We seek a crystal among 9 crystals that contain oxygen with a volume per atom of 11.1 Å³, within 0.1 Å³. The volume per atom is computed for one candidate at a time. The calculations use optB88-vdW in SIESTA.

The following table shows the mean atomic mass for each candidate. These values are known in advance.

| candidate | mean atomic mass (u) |
|---|---|
| Zn2PbO4 (Cmmm) | 57 |
| Ta2SeO3 (P3m1) | 81 |
| KPH2SO3 (Cm) | 19 |
| Sc2O3 (P-3m1) | 28 |
| In2CO (P3m1) | 64 |
| InPO3 (R3m) | 39 |
| LaScAl2O6 (R32) | 33 |
| Y2O3 (P-3m1) | 45 |
| Mg2Cd3O5 (Imm2) | 47 |

We limit the rule to crystals that contain oxygen. For these, earlier results show that a higher mean atomic mass mostly means a larger volume per atom. The next candidate is chosen accordingly.

We start with InPO3. The result is 12.2 Å³. The value is too high. We choose Sc2O3, whose mean atomic mass is lower, at 28 u. It returns 11.2 Å³. The search ends with Sc2O3. Its value, 11.2 Å³, meets the target. It took two runs.